In this exercise we ask at which strain along [0001] under uniaxial stress the volume per atom of Si3N4 (P6_3/m) reaches 10.441 Å³, within 0.005 Å³. We answer it with PBEsol calculations in VASP 6.6.1. For this exercise, a calculation can be done at -1.5, -1, -0.5 and 0 %, but not in between or beyond these values.

At 0 %, the first calculation gives 10.475 Å³. The value so far is too high. Since stretching a crystal usually gives it more volume, the next setting should be -0.5 %. It gives 10.443 Å³. We are within the tolerance now, and the search stops.